Here the task is to find, among 10 crystals of space group Pmmm that contain silicon, a crystal with a volume per atom of 16.17 Å³, within 0.10 Å³. The volume per atom is calculated in GPAW with r2SCAN, candidate by candidate.

The mean atomic mass of each candidate is already known and is listed below.

```json
[
  {"candidate": "Ti3TaSi4", "mean atomic mass (u)": 55},
  {"candidate": "Hf2SiGeTe8", "mean atomic mass (u)": 123},
  {"candidate": "Ti3VSi4", "mean atomic mass (u)": 38},
  {"candidate": "ZrHfTi2Si4", "mean atomic mass (u)": 60},
  {"candidate": "HfTi3Si2Ge2", "mean atomic mass (u)": 65},
  {"candidate": "Hf2TiNbSi4", "mean atomic mass (u)": 76},
  {"candidate": "ZrMoSiGe", "mean atomic mass (u)": 72},
  {"candidate": "Ti2V2Si3Ge", "mean atomic mass (u)": 44},
  {"candidate": "Ti3NbSi4", "mean atomic mass (u)": 44},
  {"candidate": "Hf2TaVSi4", "mean atomic mass (u)": 88}
]
```

For crystals of space group Pmmm that contain silicon, previous results indicate that the volume per atom is mostly larger where the mean atomic mass is higher. The search uses this to select candidates.

Ti3TaSi4 is taken first, with a result of 14.81 Å³.

The value falls short of the target, so the search moves to a higher mean atomic mass, taking ZrHfTi2Si4 (60 u). Its result is 16.20 Å³.

This crystal meets the target, and the search ends after two runs.